The question here is what share of Se replaced by S brings the lattice parameter c of ZrSn3Se8 (P-3m1) to 5.9939 Å, within 0.0100 Å. Runs with PET-MAD-S 1.6+D3(BJ) in UPET are used to find it. Within this data set, results can only be looked up at 0, 12.5, 62.5, 75 and 100 %.

The first run, at 100 %, gives 5.8990 Å.

The first run used a setting at one end of the available range, and its value came out too low. Only settings on one side of it remain, so the next run uses 75 %. It gives 5.9910 Å.

The result is within the tolerance, so the search stops here.